This section locates the pressure at which the calculated lattice parameter a of Al2SbP (P3m1) equals 4.05 Å, within 0.01 Å. All runs use PBEsol in GPAW 26.7.0. Only the settings 0, 0.5, 1 and 2 GPa are admissible for the calculations.

A first calculation at 1 GPa returns 4.07 Å.

The value obtained so far is too high. It is known that pressure usually shortens the lattice parameters, so the search moves to 2 GPa and obtains 4.05 Å. This lies within the tolerance, and the search ends after two runs.